# Control of the share of Ca replaced by Cd to set the band gap of CaF2 (fluorite)

The target is a band gap of 3.80 eV ± 0.20 eV for CaF2 (fluorite). The share of Ca replaced by Cd is varied and each setting is evaluated with r2SCAN in VASP 6.6.1. Calculations are available only at the following settings: 0, 25, 50, 75 and 100 %.

The first setting, 25 %, yields 5.82 eV. Too high. To determine the trend, a second run is made at 0 %, yielding 7.98 eV. The linear estimate is 48 %. The nearest setting, 50 %, is calculated next and gives 4.91 eV. A straight line through the last two runs reaches the target at about 68 %. The nearest available setting, 75 %, gives 4.29 eV. From a straight line through the last two runs, the target lies at about 95 %. The run at 100 %, the closest available setting, gives 3.72 eV. This lies within the tolerance, and the search ends.